## Which pressure brings MnWSb2 (P-3m1) to the wanted volume per atom

The question was at which pressure the volume per atom of MnWSb2 (P-3m1) reaches 19.9 Å³, within 0.1 Å³. I answered it with PBE calculations in VASP 6.6.1. Runs are possible at 0, 1.5, 3, 4.5 and 6 GPa and at no setting in between.

First I tried 4.5 GPa and got 19.6 Å³.

With the current value too low, and given that pressure lowers the volume per atom, the sensible next step was 3 GPa. It produced 19.9 Å³. Since that falls inside the tolerance, no further runs were needed. In total it took two runs.